## Screening films that contain iron for a target surface energy

The target is a surface energy of 0.59 J/m², within 0.04 J/m², among 11 films that contain iron. We evaluate the candidates singly with CHGNet 0.3.0 in the chgnet package. Each candidate already has a calculated mean nearest-neighbour distance, shown in the table.

```
candidate       crystal structure    film  mean nearest-neighbour distance (Å)
FeNi3(111)             Cu3Au type   8.1 Å                                 2.47
Fe3CoB2(110)                 Fmm2   7.2 Å                                 2.01
FeSe(10-10)             NiAs type  13.3 Å                                 2.51
FeSb2(001)                   Pnnm   6.2 Å                                 2.48
CaFe2As2(101)              I4/mmm   7.5 Å                                 2.45
BaFeCoAs2(100)              I-4m2   5.8 Å                                 2.51
FeSbO4(110)                I4_1md   4.7 Å                                 1.95
FeCu(11-20)                  R-3m   6.2 Å                                 2.47
MnFe6(001)                   C2/m  11.3 Å                                 2.40
KFe2As2(101)               I4/mmm   3.6 Å                                 2.62
FeSi(001)                   P2_13   4.4 Å                                 2.27
```

Earlier work on films that contain iron shows the surface energy mostly falling as the mean nearest-neighbour distance rises, so candidates with a larger mean nearest-neighbour distance are expected to have a lower surface energy.

The first candidate is FeSbO4(110), and its surface energy comes out as 0.82 J/m². Since the value lies above the target, we choose a larger mean nearest-neighbour distance and calculate Fe3CoB2(110) (2.01 Å), which gives 1.47 J/m². The rule of thumb fails for Fe3CoB2(110), whose result moves away from the target, showing that the mean nearest-neighbour distance does not settle everything. The search proceeds. Since the value lies above the target, we choose a larger mean nearest-neighbour distance and calculate CaFe2As2(101) (2.45 Å), which gives 0.71 J/m². The result exceeds the target. We therefore pick BaFeCoAs2(100), whose mean nearest-neighbour distance is larger at 2.51 Å, and obtain 0.62 J/m². The search therefore ends with this crystal after four runs.